There are 11 crystals that contain tin to choose from. The aim is an elastic constant C13 of 25.5 GPa, within 4.0 GPa. Candidates are calculated one after the other with PET-OMat-S in UPET 0.3.1. The following table lists the volume per atom of the candidates. Each value is taken from earlier calculations.

<table>
<tr><th>candidate</th><th>volume per atom (Å³)</th></tr>
<tr><td>Zn3Pt3Sn2 (P-6m2)</td><td>17.30</td></tr>
<tr><td>Au3Sn2Sb4 (P-3m1)</td><td>26.73</td></tr>
<tr><td>GeSn2C (P-4m2)</td><td>22.64</td></tr>
<tr><td>Pd3Pt2Ge2Sn3 (P3m1)</td><td>20.80</td></tr>
<tr><td>CdHgSnSe3 (P3m1)</td><td>33.04</td></tr>
<tr><td>Hf2GeSn (P3m1)</td><td>25.45</td></tr>
<tr><td>Si3Ge2Sn2C3 (R3m)</td><td>17.08</td></tr>
<tr><td>Na2BeSnS4 (I-4)</td><td>23.13</td></tr>
<tr><td>Ti2Fe4SnC (P4/mmm)</td><td>11.89</td></tr>
<tr><td>KNaSn7 (P3m1)</td><td>31.17</td></tr>
<tr><td>Fe2SnPbO6 (P4/mmm)</td><td>11.97</td></tr>
</table>

For crystals that contain tin, earlier results link volume per atom and elastic constant C13. When the volume per atom is larger, the elastic constant C13 is mostly lower. This guides the search. The search begins with Si3Ge2Sn2C3, which gives 50.3 GPa. The value is too high. We therefore choose a crystal with a larger volume per atom. That crystal is GeSn2C, with 22.64 Å³. It gives 49.5 GPa. This result is too high. A crystal with a larger volume per atom is tried next. That is Au3Sn2Sb4, with a volume per atom of 26.73 Å³. It gives 69.2 GPa. Against the rule of thumb, Au3Sn2Sb4 moved the value away from the target. The volume per atom is therefore not the only thing that matters. The search proceeds. Since the result is too high, the next candidate has a larger volume per atom. It is CdHgSnSe3, whose volume per atom is 33.04 Å³. The calculation gives 26.2 GPa. The result lies within the tolerance. So this is the crystal sought.